# HfTiO4 (I-4m2): the pressure required for a given minimum direct gap

Calculations with HSE06 in VASP were used to find the pressure at which HfTiO4 (I-4m2) has a minimum direct gap of 4.11 eV, within 0.01 eV. All structures used here had first been relaxed with PBEsol. Calculations are restricted to the settings 0, 2.5, 5 and 10 GPa, and no others can be run.

First, a run at 0 GPa was made, giving 4.08 eV. Since the first run already used an extreme setting and its value came out too low, the search could only continue in one direction. The next run was made at 2.5 GPa, which gave 4.11 eV. With this result the target of 4.11 eV is reached within the tolerance, and the search was ended after two runs.